## The biaxial strain in the (100) plane at which ZrCu (Cm) reaches a target strain normal to the plane

The aim is to find the biaxial strain in the (100) plane that gives ZrCu (Cm) a strain normal to the plane of 3.5 %, to within 0.3 %. We run calculations with PBE in VASP to find it. Only the following settings are possible for the runs: -2, -1, +1 and +2 %.

We begin with a run at -1 %. It gives 1.8 %. The result was too low, so the setting had to change. From physics, a crystal that is stretched in a plane usually gets thinner across it. This points to -2 %, which gave 3.3 %. So the target of 3.5 % is met within the tolerance. It took two runs.